Biaxial strain in the (111) plane as a control of the maximum zone-centre phonon frequency without LO shift in Si3SnC4 (P-43m)

The aim is the biaxial strain in the (111) plane that brings the maximum zone-centre phonon frequency without LO shift of Si3SnC4 (P-43m) to 768 cm⁻¹ within 1 cm⁻¹. The calculations use PBEsol in VASP. Calculations are available only at -1, -0.5, 0, +0.5 and +1 %.

A first run at 0 % returns 782 cm⁻¹. The value is too high. One run cannot indicate the direction, so we add a second run at −1 %, which gives 797 cm⁻¹.

The linear estimate from the last two runs places the target near +0.93 %. We run at +1 %, the closest available setting, and obtain 768 cm⁻¹. The result meets the target of 768 cm⁻¹ within the tolerance, ending the search after three runs.